We searched for the biaxial strain in the (001) plane at which NaLaRu2O6 (I-42m) had a strain normal to the plane of -1.0 %, allowing a deviation of 0.1 %. All runs used PBE in Quantum ESPRESSO. We restricted ourselves to -1.6, -0.8, +0.8 and +1.6 %, because no calculations could be carried out at any other setting.

Our first run was at +0.8 %. It gave -0.5 %.

We were too high at this stage. Since a crystal that is stretched in a plane usually gets thinner across it, we moved to +1.6 %, on the side that should correct this. That run gave -1.1 %.

That was close enough, and the search ended here.

For reference, interpolation between the runs suggested that exactly -1.0 % lay at about +1.467 %.